Among 11 crystals that contain vanadium, we looked for a crystal whose volume per atom came to 10.748 Å³, to within 0.400 Å³, running r2SCAN in VASP for one candidate at a time.

The table below gave the mean atomic mass of each candidate, known before the search started.

```
candidate            mean atomic mass (u)
Hf3VC4 (Pm-3m)                      79.31
ZrTi2VC4 (C2/m)                     35.74
VB2 (P6_3/mmc)                      24.19
V2In (I4/mmm)                       72.23
V3Pt4 (I4/mmm)                     133.31
TiNbV2O8 (Cmmm)                     30.89
TaVNi6 (Pmm2)                       73.01
VMo (CsCl type)                     73.45
VCu3S4 (P-43m)                      46.23
Li6VBr4Cl4 (I4/mmm)                 36.93
VGaO4 (Cmmm)                        30.78
```

The choice was guided by earlier results for crystals that contain vanadium, where those with a higher mean atomic mass mostly also had a larger volume per atom.

1. We picked V3Pt4 to start with, and it came out at 14.626 Å³.
2. With the result above the target, we chose VMo, which had a lower mean atomic mass at 73.45 u, and got 14.335 Å³.
3. Since the result was above the target, we moved to a lower mean atomic mass and took VCu3S4 (46.23 u), which gave 19.416 Å³.
4. The result for VCu3S4 moved away from the target, against the rule of thumb, so mean atomic mass was not all that mattered. We went on with the search. To bring the value down, the next pick had a lower mean atomic mass. It was VGaO4, whose mean atomic mass was 30.78 u, and the result was 9.854 Å³.
5. We drew a straight line through the last two points, which hit the target at a mean atomic mass of about 32.22 u. The closest remaining candidate was TiNbV2O8 (30.89 u), and it came out at 10.565 Å³.

So this was the crystal we had been looking for.